The aim here is an in-plane stress of 7.697 GPa for SiSnC2 (P-4m2), to within 0.900 GPa, by adjusting the biaxial strain in the (110) plane. Each trial is a calculation with PBEsol in GPAW. It helps to keep in mind that the calculations cover just -3, -1.5, +1.5 and +3 %, and nothing beyond these settings.

The search opens at +1.5 %, with a result of 4.334 GPa.

With the current result too low, physics offers a clear hint: more stretching needs more tensile stress. Following that hint, the search moves to +3 %, which gives 8.228 GPa.

The target of 7.697 GPa has now been reached closely enough, and the search finishes after two runs.